Target: a uniaxial stress of -1.0 GPa for SrGaCu2 (R-3m), within 0.1 GPa. The strain along [0001] under uniaxial stress is varied, and each run is calculated with PET-MAD-S 1.6 in UPET 0.3.1. Results can be obtained for -1, -0.5, +0.5 and +1 %, but not for intermediate or other settings.

The run at +1 % comes first and gives 0.5 GPa.

Because more stretching needs more tensile stress, a value that is too high points to the next setting, +0.5 %. It gives 0.3 GPa.

The last step went the right way but not far enough, so -0.5 % is next. It gives -0.5 GPa.

A straight line through the last two runs reaches the target at about -1.12 %. The nearest available setting, -1 %, gives -1.0 GPa.

With the target of -1.0 GPa met within tolerance, no further run is needed. The search took four runs.